Biaxial strain in the (001) plane as a means of setting the volume per atom of Si (Ia-3)

For Si (Ia-3), we seek the biaxial strain in the (001) plane that yields a volume per atom of 18.35 Å³ to within 0.06 Å³, by means of PET-MAD-S 1.6 calculations in UPET 0.3.1. The settings considered here are limited to -1.5, 0, +1.5 and +3 %.

A first run is performed at +1.5 % and gives 18.78 Å³. The present value is too high. Because stretching a crystal usually gives it more volume, the appropriate next setting is 0 %, and this yields 18.36 Å³. This value meets the target within the tolerance, and no further calculations are required.